The share of Si replaced by Ge required for a chosen lattice parameter c in Ti3Co2NiSi3 (Amm2)

At which share of Si replaced by Ge does the lattice parameter c of Ti3Co2NiSi3 (Amm2) come to 6.1435 Å, to within 0.0080 Å? We answer this question with PBE calculations in the unnamed plane-wave code. Only the settings 0, 33.3, 66.7 and 100 % may be used for runs. Intermediate values are not accessible.

At 66.7 %, the initial run gives 6.1742 Å.

Because the value is too high and its dependence on the setting is not yet known, a second run follows at 33.3 %. It gives 6.1396 Å.

This lies within the tolerance of the target, and the search ends here after two runs.

Interpolated between the runs, the setting for exactly 6.1435 Å is about 37.1 %.